Which of 8 crystals of four elements has a minimum direct gap of 1.52 eV, within 0.05 eV? This is answered by calculating the minimum direct gap of one candidate at a time, with PBE+D3(BJ) in VASP.

Previous calculations provide the mean nearest-neighbour distance of each candidate. They are summarised in the table below.

```
candidate  structure  mean nearest-neighbour distance (Å)
ZrHf3SeS7         Cm                               2.5474
LiBiNF           R3m                               2.1487
Al2AsNO8        P222                               1.6139
TaReMo2S8       Imm2                               2.4002
YAgI2F2          R3m                               2.5050
NbAuSe2O7       Cmcm                               1.8371
GePbAsP          R3m                               2.4425
CdPbSeS         P3m1                               2.6684
```

Within crystals of four elements, previous results show an opposite trend between the two properties: as the mean nearest-neighbour distance increases, the minimum direct gap mostly decreases. The next candidate is chosen with this in mind.

The first candidate is LiBiNF, and its minimum direct gap comes out as 1.74 eV.

That is above the target. The next candidate therefore has a larger mean nearest-neighbour distance: TaReMo2S8, at 2.4002 Å, which gives 1.50 eV.

The search stops here, since this crystal is the one that was looked for.